Searching crystals of space group R-3m for a target band gap

Among 12 crystals of space group R-3m, we seek one whose band gap is 5.364 eV within 0.200 eV, calculating candidates one by one with HSE06@PBE in GPAW. All structures were first relaxed with r2SCAN and then used for these calculations.

The table gives the known mean atomic mass of every candidate.

```
candidate   mean atomic mass (u)
ZrHfO4                     55.62
La3YZr4O14                 49.75
NaRhO2                     39.47
Al4Br7                     60.66
NaBiSe2                    97.48
LiBiS2                     70.01
KLuS2                      69.55
KBiS2                      78.05
NaBiS2                     74.02
GaP                        50.35
Mg2NCl                     24.52
InP                        72.90
```

Among crystals of space group R-3m, a higher mean atomic mass mostly goes with a smaller band gap, according to earlier results. The search uses this trend to pick the next candidate.

The search opens with NaBiSe2, at 1.667 eV.

This is too low, so a crystal with a lower mean atomic mass is next: La3YZr4O14, with 49.75 u. It gives 5.471 eV.

This is the crystal that matches 5.364 eV, found after two runs.